To find the share of Zn replaced by Hg at which the lattice parameter b of ZnSe (wurtzite) comes to 7.22 Å (within 0.03 Å), I did a series of PBEsol calculations with the unnamed plane-wave code. For the setting itself, the options are limited to 0, 25, 50, 75 and 100 %.

I started at 25 %, which gave 7.04 Å.

The value was below the target, so I added a run at 0 % to see the direction. That gave 6.89 Å.

A linear estimate from the last two runs gives about 55 %. Running at 50 %, the nearest setting available, gave 7.21 Å.

This lands close enough to the target of 7.22 Å, and the search ended after three runs.

For reference, here are all of these runs in a table, in the order they were done.

```
share replaced (%)  b (Å)
25                   7.04
0                    6.89
50                   7.21
```